Using PBE in VASP 6.6.1, candidates from 14 films with (110) faces are calculated one after another to find an ionisation energy of 4.55 eV, within 0.10 eV. Relaxation of the crystal structures had been done beforehand with PBEsol.

Listed below is the band gap of every candidate, as obtained in earlier calculations.

| candidate | crystal structure | film | band gap (eV) |
|---|---|---|---|
| SiTe2(110) | I-42d | 15.5 Å | 0.94 |
| Sb4Te3Se3(110) | P-1 | 7.0 Å | 0.68 |
| ZnTe(110) | zinc blende | 8.6 Å | 1.90 |
| GaCuSe2(110) | I-42d | 11.9 Å | 0.93 |
| SrPbF4(110) | – | 8 Å, Pb at the surface | 4.41 |
| InSb(110) | zinc blende | 11.5 Å | 0.60 |
| TaBiO4(110) | I4_1/amd | 7.9 Å | 3.07 |
| C(110) | diamond | 20.1 Å, H-capped | 1.96 |
| PbSe(110) | rock salt | 17.5 Å | 0.68 |
| AlSb(110) | zinc blende | 13.1 Å | 0.62 |
| Mg2As2O7(110) | C2/m | 5.1 Å | 3.41 |
| ZnS(110) | zinc blende | 11.4 Å | 2.46 |
| SiC(110) | zinc blende | 6.2 Å, H-capped | 2.44 |
| Zn2SO(110) | P4/mmm | 7.1 Å | 0.50 |

For films with (110) faces, earlier results point to a link: a larger band gap usually comes with a higher ionisation energy. The search uses this as a guide.

1. Starting with Mg2As2O7(110), the calculation gives 7.65 eV.
2. Since the result is above the target, the next candidate has a smaller band gap. The choice is InSb(110) (0.60 eV), which gives 4.49 eV.

Here the search stops, since this crystal meets the target within the tolerance.